The task is to find the strain along [1-100] under uniaxial stress that gives Ni3Sn2IN (R3m) a volume per atom of 16.94 Å³ within 0.01 Å³. Each run is a PBEsol calculation in VASP. Runs are restricted to the following settings: -1.5, -1, -0.5 and 0 %.

The first run is at 0 % and gives 17.03 Å³. So far the value is too high. The next setting follows from the fact that stretching a crystal usually gives it more volume, which points to -1 %. Its result is 16.97 Å³.

The straight line through the two most recent points crosses the target at about -1.50 %. Running at -1.5 %, the nearest option, gives 16.94 Å³. The value is acceptably close to 16.94 Å³, so no further runs are needed.

The runs from the description above, listed in the order they were done:

| strain (%) | volume per atom (Å³) |
|---|---|
| 0 | 17.03 |
| -1 | 16.97 |
| -1.5 | 16.94 |